The question here is which of 10 indium-doped crystals that contain germanium has a change in volume per atom of 1.492 % to within 0.070 %. We calculate the change in volume per atom candidate by candidate with PET-OMAD-S, using UPET. The distance to the site's neighbours of each candidate is known from earlier calculations and is listed below.

```
candidate   crystal structure                      defect  mean distance to neighbours (Å)
Si5Ge5SnC                  Pm  In-doped, cell of 24 atoms                            2.524
GeSiC2                    R3m  In-doped, cell of 28 atoms                            2.193
Zn2Ge2As3P                 C2  In-doped, cell of 32 atoms                            2.559
Si3Ge2                   R-3m  In-doped, cell of 30 atoms                            2.538
Cu2HgGeS4              Pmn2_1  In-doped, cell of 32 atoms                            2.455
SiGe2Sn                    Pm  In-doped, cell of 24 atoms                            2.576
SiGe                       Pm  In-doped, cell of 32 atoms                            2.561
Ge                   P6_3/mmc  In-doped, cell of 36 atoms                            2.567
Si3Ge3N8                 R-3m  In-doped, cell of 28 atoms                            2.117
LaIrGe3                  I4mm  In-doped, cell of 25 atoms                            2.585
```

Earlier results for indium-doped crystals that contain germanium show that those with a larger distance to the site's neighbours mostly have a smaller change in volume per atom, and we use this to guide the choice among them.

We begin with In-doped Ge, whose change in volume per atom comes out at 1.374 %. Since the value is too low, the next candidate should have a smaller distance to the site's neighbours. We chose In-doped Zn2Ge2As3P, with 2.559 Å, and found 1.369 %. Contrary to the rule of thumb, In-doped Zn2Ge2As3P takes us further from the target. The distance to the site's neighbours evidently does not decide everything, and the search goes on. To bring the result up, we pick a crystal with a smaller distance to the site's neighbours, namely In-doped Si5Ge5SnC (2.524 Å), and obtain 2.708 %. To bring the result down, we pick a crystal with a larger distance to the site's neighbours, namely In-doped Si3Ge2 (2.538 Å), and obtain 1.537 %. This meets the target of 1.492 % within the tolerance, so the search ends with this crystal.